We seek, among 13 crystals of space group I-4, a crystal whose minimum direct gap equals 3.4 eV to within 0.2 eV. Each candidate is computed in turn with PBEsol in Quantum ESPRESSO.

As a starting point, the table below gives the formation energy of each candidate from earlier calculations.

| candidate | formation energy (eV/atom) |
|---|---|
| Zr2TiGeO8 | −3.01 |
| YNbGe2O8 | −2.43 |
| AlAsO4 | −1.96 |
| AlGaAu2S4 | −0.49 |
| Si4GePbN8 | −0.58 |
| Ca2SiSnP4 | −0.58 |
| MgAg2SiO4 | −1.76 |
| NaAuRe2O8 | −1.42 |
| Mg5Te4Se | −0.89 |
| ZnIn2Se4 | −0.56 |
| LiZnPO4 | −2.20 |
| HfSi4GeN8 | −1.02 |
| AlInAg2Se4 | −0.47 |

Guided by earlier results for crystals of space group I-4, in which a higher formation energy mostly accompanies a smaller minimum direct gap, the search picks candidates accordingly.

First in line is Si4GePbN8, with a minimum direct gap of 2.0 eV.

A lower formation energy is needed, and NaAuRe2O8 (−1.42 eV/atom) is calculated next, returning 1.2 eV.

Against expectation, NaAuRe2O8 moves the result away from the target, so more than formation energy is at work. The search proceeds. Since the value is too low, YNbGe2O8 is tried next, having a lower formation energy of −2.43 eV/atom. It yields 3.0 eV.

Next is Zr2TiGeO8, whose formation energy of −3.01 eV/atom is lower. Its result is 3.5 eV.

With this, the crystal sought is found after four runs.